## Share of Ge replaced by C and the transverse speed of sound of Ge (diamond): locating a target value

We want the transverse speed of sound of Ge (diamond) to be 10.71 km/s, within 0.80 km/s. The question is which share of Ge replaced by C gives this. Calculations with PBEsol in the unnamed code answer it. The allowed settings are 0, 25, 50, 87.5 and 100 %. We cannot run a calculation at any other setting.

First, a run at 100 %. This gives 12.18 km/s.

Since the first run sits at the end of the range and gives a value that is too high, only one direction is open. We try 87.5 %. This gives 8.34 km/s.

No setting meets the tolerance. The target 10.71 km/s falls between the results for 87.5 % and 100 %, which are neighbouring settings. The closer of the two is 100 %. It gives 12.18 km/s. A linear estimate puts the target at about 95 %.